In this section, the strain along [001] under uniaxial stress was sought at which the transverse strain of ZnF2 (rutile) reached −0.572 % to within 0.100 %. The runs were made with PBE+D3 in GPAW 26.7.0. Only the settings -3, -1.5, +1.5 and +3 % were open to calculation.

The search began at −3 %, where the value came out at 1.233 %. So far the result had been too high. It is known that a crystal that is stretched in one direction usually shrinks across it. The search therefore moved to −1.5 %, and this gave 0.617 %. A straight line through the two most recent runs met the target at roughly +1.4 %. Since +1.5 % was the nearest available setting, it was taken next. It gave −0.605 %. This lay within the tolerance of the target, and the search ended there after three runs.